# Picking a crystal by its density of states near the Fermi level from crystals that contain zirconium

Which of 9 crystals that contain zirconium has a density of states near the Fermi level of 1.05 states/eV per atom, within 0.03 states/eV per atom? We calculate the density of states near the Fermi level for one candidate at a time, with LDA in VASP 6.6.1. The table below lists the mean nearest-neighbour distance of every candidate, taken from earlier calculations.

```
candidate	mean nearest-neighbour distance (Å)
Zr2NiPtSi4 (Pm)	2.42
ZrSe (NiAs type)	2.71
ZrGaIr4 (F-43m)	2.71
Zr6MnTe2 (P-62m)	2.77
ZrVGe2 (P4/mmm)	2.58
ZrRuPb2O6 (P4/mmm)	2.14
ScZrInCo2 (Cmmm)	2.54
Zr6NiTe2 (P-62m)	2.77
ZrTiC (R3m)	2.16
```

Among crystals that contain zirconium, a larger mean nearest-neighbour distance mostly goes with a higher density of states near the Fermi level, according to earlier results. This helps us choose.

1. The first candidate is ZrGaIr4, with a density of states near the Fermi level of 1.00 states/eV per atom.
2. Since the value is too low, the next candidate has a larger mean nearest-neighbour distance: Zr6MnTe2 with 2.77 Å, giving 1.05 states/eV per atom.

This is the crystal we were looking for.